**Which of the crystals that contain lead has the wanted mean nearest-neighbour distance**

Question: which of 11 crystals that contain lead has a mean nearest-neighbour distance of 2.1272 Å, within 0.0300 Å? The mean nearest-neighbour distance is calculated with r2SCAN in the unnamed plane-wave code, one candidate at a time.

The table lists the mean atomic mass of all candidates, known beforehand.

```
candidate   structure  mean atomic mass (u)
ZrNb2Pb3O9       P4mm                 69.51
ZrTi2Pb3O9       Pmm2                 63.50
CdPbAsP            Cc                106.38
Ba2PbBiO6        C2/m                 78.68
PbBi2Te4        I-4m2                162.22
SiPb2O4        I4/mmm                 72.35
SiPb6C5            Cm                110.94
ZnPbSeS        P4/mmm                 95.90
Ca3PbF8         Pm-3m                 39.95
ZrSi3Ge5Pb       Imm2                 74.58
BePbAsP           R3m                 80.53
```

Earlier results for crystals that contain lead show that a higher mean atomic mass mostly goes with a larger mean nearest-neighbour distance. This guides the choice.

ZrTi2Pb3O9 is calculated first. It gives 2.0151 Å.

Too low. Next is a crystal with a higher mean atomic mass, ZrSi3Ge5Pb at 74.58 u. Result: 2.4760 Å.

A straight line through the last two points meets the target near a mean atomic mass of 66.19 u. Among those left, ZrNb2Pb3O9 is nearest with 69.51 u. Its result is 2.1444 Å.

This crystal meets the target. Done.